This search seeks the pressure for which the density of Li2S (antifluorite) equals 2.19 g/cm³ within 0.03 g/cm³. All runs are WC calculations in SIESTA. Only the settings 0, 5, 10, 15 and 20 GPa are available for calculation.

Run 1 is at 0 GPa and gives 1.63 g/cm³. The search has so far given a value that is too low. We used the fact that pressure raises the density to choose the next setting. That setting is 10 GPa. The result is 1.94 g/cm³. The last two runs, joined by a straight line, point to about 18.1 GPa. The closest available setting, 20 GPa, gives 2.17 g/cm³. The deviation from 2.19 g/cm³ is within the tolerance. In total, the search took three runs.